Searching crystals of two elements for a chosen density

Which of 17 crystals of two elements has a density of 4.3 g/cm³, within 0.5 g/cm³? We calculate the density one candidate at a time with PBE in VASP 6.6.1.

The candidates and their known mean atomic masses:

| candidate | mean atomic mass (u) |
|---|---|
| ZrO2 (Pca2_1) | 41.1 |
| Hf2F (P6/mmm) | 125.3 |
| BiTe3 (Cu3Au type) | 147.9 |
| Mo3H2 (P-3m1) | 58.0 |
| Rb4S3 (Pm-3m) | 62.6 |
| ZnO (I-43d) | 40.7 |
| PdPt (R-3m) | 150.8 |
| Mo3H (P-6m2) | 72.2 |
| HgW (rock salt) | 192.2 |
| SrLi6 (P-3m1) | 18.5 |
| InAs (P6_222) | 94.9 |
| WC4 (Cmmm) | 46.4 |
| ZrB2 (Pmmm) | 37.6 |
| Si2O (I4/mmm) | 24.1 |
| Si4C3 (F-43m) | 21.2 |
| Be2Cl (P6/mmm) | 17.8 |
| Zn2S3 (R-3m) | 45.4 |

We let earlier results guide the choice: for crystals of two elements, the density is mostly higher where the mean atomic mass is higher.

First we compute Be2Cl and find a density of 1.7 g/cm³. That is too low, so we take a crystal with a higher mean atomic mass: WC4, with 46.4 u. It gives 6.9 g/cm³. A linear estimate from the last two results suggests a mean atomic mass of roughly 32.1 u. The closest remaining candidate is ZrB2 (37.6 u), which yields 4.2 g/cm³. With this the target 4.3 g/cm³ is reached, and this crystal is our answer. The search uses three runs.